### Dependence of the lattice parameter a of Si3Ge (R3m) on the share of Ge replaced by C

Which share of Ge replaced by C brings the lattice parameter a of Si3Ge (R3m) to 3.8691 Å, within 0.0300 Å, was established by successive PET-OMAD-S calculations with UPET. Only the settings 0, 25, 50, 75 and 100 % can be examined, as the runs are restricted to these values.

At 50 %, the initial run yields 3.6704 Å. The result lies below the target. To find out which way to go, a further run at 100 % was performed, which gives 3.3571 Å. A linear estimate based on the two most recent runs places the target near 18 %, so the next calculation is made at 25 %, the closest available setting. It yields 3.7769 Å. From the last two runs, a linear estimate puts the target at roughly 9 %. The closest setting that can be used is 0 %, where the value is 3.8771 Å. That result falls within the tolerance, which brought the search to an end.

The runs described above are listed in the following table in the order in which they were carried out.

```
share replaced (%)   a (Å)
50                  3.6704
100                 3.3571
25                  3.7769
0                   3.8771
```